At what pressure does HgGeO3 (R32) get a mean nearest-neighbour distance of 1.9724 Å, within 0.0020 Å? Calculations with PBEsol in VASP answer that. Runs were only possible at 0, 3, 6 and 12 GPa, so the answer is limited to those points.

At 0 GPa, the first calculation comes out at 1.9903 Å. Given that pressure usually brings the atoms closer together and that the result is too high, 6 GPa is next. That run returned 1.9711 Å. That is within tolerance of the target, so the search stops here.